### Finding the share of Ga replaced by In at which ScAl2Ga3N6 (Cm) reaches a given mean nearest-neighbour distance

The question was which share of Ga replaced by In gave ScAl2Ga3N6 (Cm) a mean nearest-neighbour distance of 1.941 Å, within 0.004 Å. It was answered with calculations using PET-OMat-S in UPET. The set of settings at which runs could be made was restricted to 0, 33.3, 66.7 and 100 %.

The first run, at 33.3 %, gave 1.961 Å. As the value exceeded the target and one run could not show the direction, a second run was made at 66.7 %. It returned 1.985 Å. A straight line through the last two runs reached the target at about 5 %. The nearest setting available was 0 %, which gave 1.943 Å. This value was accepted as within the tolerance, which ended the search.

The complete set of runs, in the order they were submitted, is given in the table that follows.

\begin{tabular}{lr}
\hline
share replaced (\%) & mean nearest-neighbour distance (Å) \\
\hline
33.3 & 1.961 \\
66.7 & 1.985 \\
0 & 1.943 \\
\hline
\end{tabular}